At which thickness of a film with (110) faces does the net spin moment per atom of Fe (bcc) come to 2.55 μB, within 0.01 μB? Calculations with PBEsol, run in SIESTA, are used to answer this. The available settings are limited to 5.9, 7.9, 9.9 and 11.8 Å.

At 11.8 Å, the first result is 2.28 μB.

The result from the first run, made at one end of the settings, is too low. The search is thus confined to one side, and 9.9 Å follows. The value obtained is 2.30 μB.

The step went the right way and fell short, so 7.9 Å is tried next. It gives 2.37 μB.

The last change moved toward the target without reaching it. At 5.9 Å, further along, 2.55 μB is obtained.

This is close enough to the target. The search was completed in four runs.